This search goes through 12 crystals of three elements one at a time, calculating the transverse speed of sound with MACE-MPA-0 in MACE 0.3.16, until one reaches 1.1 km/s within 0.2 km/s.

Earlier calculations give the volume per atom of each candidate:

```
candidate          volume per atom (Å³)
ScPdIr (Imma)                      17.2
Si2N2O (Cmc2_1)                    12.2
FeCo2Pd2 (I4/mmm)                  13.2
CsKI2 (P-3m1)                      53.0
SiSn2Pb7 (R3m)                     38.4
CsNa2Bi (Heusler)                  35.4
Ti4TaC5 (I4/mmm)                   10.4
AgIrW2 (Pmm2)                      15.6
Co3PdPt2 (P3m1)                    13.7
Nb3RuO8 (Immm)                     11.9
HfTiN (Cmmm)                       14.0
MnCd3O4 (Pm-3m)                    13.2
```

Among earlier results for crystals of three elements, those with a larger volume per atom mostly have a lower transverse speed of sound, which guides the choice here. For Co3PdPt2, the first candidate, the transverse speed of sound is 2.5 km/s. Too high. A larger volume per atom should help, so ScPdIr (17.2 Å³) comes next, giving 2.1 km/s. Above the target, hence a larger volume per atom: CsNa2Bi, with 35.4 Å³, gives 1.5 km/s. The result is above the target, so we moved to SiSn2Pb7, whose volume per atom is larger at 38.4 Å³. It gives 1.0 km/s. This meets the target of 1.1 km/s, so it is the crystal in question.